Selecting among crystals that contain oxygen by density

Among 10 crystals that contain oxygen, we seek one with a density of 7.43 g/cm³, allowing a deviation of 0.10 g/cm³. Each candidate is calculated separately with LAK, using VASP.

The table below gives the mean atomic mass of each candidate, which was already known before the search began.

| candidate | structure | mean atomic mass (u) |
|---|---|---|
| BaSrTi2O6 | P4/mmm | 42 |
| CsBrO3 | R3m | 52 |
| BaPbO3 | cubic perovskite | 79 |
| LaYSc2O6 | P3m1 | 41 |
| PbSbAsO6 | P312 | 56 |
| ScTaO4 | P-4m2 | 48 |
| HfSi2SnO8 | I-4m2 | 40 |
| GeSnO4 | Cmmm | 43 |
| LaAlO3 | cubic perovskite | 43 |
| WPb2TeO8 | I-4 | 71 |

The choice of candidates followed a trend seen in earlier results for crystals that contain oxygen, where a higher mean atomic mass mostly comes with a higher density. For BaSrTi2O6, the first crystal tried, the result is 5.45 g/cm³. That result is too low, so the next candidate is a crystal with a higher mean atomic mass: WPb2TeO8, whose mean atomic mass is 71 u. It gives 7.52 g/cm³. This crystal is therefore the one the search was looking for, found after two runs.